### Which biaxial strain in the plane normal to [001] gives KZnF3 (cubic perovskite) the wanted energy above the undeformed crystal

We searched for the biaxial strain in the plane normal to [001] that gave KZnF3 (cubic perovskite) an energy above the undeformed crystal of 1.3 meV/atom, within 0.4 meV/atom. The calculations used PBE in the unnamed code. The answer had to come from runs at +0.6, +1.2, +1.8, +2.4 and +3 %. Those were the only settings allowed.

The first run was at +1.8 %. It gave 3.3 meV/atom.

We had a value that was too high. The physics was clear: the energy rises as the crystal is deformed further. So +1.2 % came next. Its result was 1.5 meV/atom.

That met the tolerance. The search was over after two runs.